# The biaxial strain in the (0001) plane at which MgTiO3 (R-3) attains a given minimum direct gap

A search was made for the biaxial strain in the (0001) plane at which the minimum direct gap of MgTiO3 (R-3) equals 3.57 eV to within 0.01 eV, using PBE as implemented in ABINIT 10.8.3. Only the settings -2, -1, 0, +1 and +2 % can be examined, as the runs are restricted to these values.

A first run at +2 % produces 3.52 eV.
With the first run placed at one end of the range of settings and its result too low, the remaining candidates all lay on one side, and the following run, at 0 %, gave 3.60 eV.
A straight line through the last two results reaches the target at about +0.8 %. The nearest available setting is +1 %, which gives 3.57 eV.
This is close enough to the target of 3.57 eV, and the search ended after three runs.